The task: find the thickness of a film with (001) faces at which Li2TiF6 (P4_2/mnm) has an ionisation energy of 8.90 eV, give or take 0.01 eV. Calculations with r2SCAN, run in VASP 6.6.1, will answer it. You cannot pick any value you like here. Runs are possible at 4.5, 9.1, 13.6 and 18.1 Å, and at no other settings.

To begin, a run at 18.1 Å yields 8.80 eV. The first run already used a setting at the end of the range, and its value came out too low. That leaves only the settings on one side of it, so the next run uses 9.1 Å. It gives 8.86 eV. That moved toward the target but fell short. The next run is at 4.5 Å, further along, and gives 8.90 eV. We are now within the tolerance, which ends the search after three runs.